For CuS2 (Pnnm), we look for the thickness of a film with (100) faces that brings the density of states near the Fermi level to 0.65 states/eV per atom, within 0.01 states/eV per atom. Each setting is calculated with PBE, using Quantum ESPRESSO 7.5. The calculations are limited to 4.7, 7.1, 9.4 and 11.8 Å, and no other settings are possible.

Starting at 11.8 Å, the value comes out as 0.46 states/eV per atom.

First run: extreme setting, value too low. Only the settings on one side remain, so 9.4 Å comes next. Result: 0.54 states/eV per atom.

Not far enough yet. The next setting, 4.7 Å, lies further in the same direction and gives 0.66 states/eV per atom.

With this, the target 0.65 states/eV per atom is met within the tolerance. The search is complete.

All runs from this search are collected below in the order they were carried out.

```json
[
  {"thickness (Å)": 11.8, "DOS within 0.2 eV of the Fermi level (states/eV per atom)": 0.46},
  {"thickness (Å)": 9.4, "DOS within 0.2 eV of the Fermi level (states/eV per atom)": 0.54},
  {"thickness (Å)": 4.7, "DOS within 0.2 eV of the Fermi level (states/eV per atom)": 0.66}
]
```